Setting the biaxial strain in the (0001) plane to get the target volume per atom for VMoN2 (P6_3/mmc)

I wanted to find the biaxial strain in the (0001) plane at which VMoN2 (P6_3/mmc) has a volume per atom of 9.336 Å³ (tolerance 0.020 Å³), so I ran VASP with PBE at several settings. Any run I do has to be at one of -1.6, -0.8, 0, +0.8 and +1.6 %, as no other settings are possible.

I started at +0.8 % and got 9.460 Å³. The last result was too high, and since stretching a crystal usually gives it more volume, -0.8 % was the sensible next setting. That run gave 9.224 Å³. A linear estimate from the two latest runs gives about -0.04 %. The nearest available setting is 0 %, and there the result was 9.342 Å³. That falls within the tolerance, so I did not need further runs. It took three runs in all.

Here is the full list of runs, in the order I ran them.

\begin{tabular}{lr}
\hline
strain (\%) & volume per atom (Å³) \\
\hline
0.8 & 9.460 \\
-0.8 & 9.224 \\
0 & 9.342 \\
\hline
\end{tabular}